The task is to find, among 9 crystals of space group Cm, one whose band gap is 0.82 eV within 0.06 eV. Candidates are calculated one by one with BLYP+D3, using SIESTA.

The table that follows lists the mean nearest-neighbour distance of each candidate, taken from earlier calculations.

| candidate | mean nearest-neighbour distance (Å) |
|---|---|
| AlIn3As4 | 2.596 |
| AlIn3N4 | 2.049 |
| Cd6TeS5 | 2.573 |
| AlIn3Sb4 | 2.806 |
| Zn3CdSeS3 | 2.397 |
| Al2GaPN2 | 2.007 |
| AlIn3P4 | 2.503 |
| Ga4Sb3As | 2.623 |
| Al2GaAs2P | 2.438 |

In the search that follows, one guide is the trend seen earlier for crystals of space group Cm: where the mean nearest-neighbour distance is larger, the band gap is mostly smaller. Calculated first, Al2GaAs2P has a band gap of 1.54 eV. Since the value exceeds the target, the search moves to AlIn3Sb4, whose mean nearest-neighbour distance of 2.806 Å is larger. Its result is 0.00 eV. Drawing a straight line through the last two points, one expects the target at a mean nearest-neighbour distance of roughly 2.610 Å. The nearest remaining crystal is Ga4Sb3As, with 2.623 Å, which yields 0.00 eV. Being too low, the value points to a smaller mean nearest-neighbour distance. Accordingly, AlIn3P4 (2.503 Å) is calculated next, giving 0.86 eV. This crystal is the one sought, and the search ends after four runs.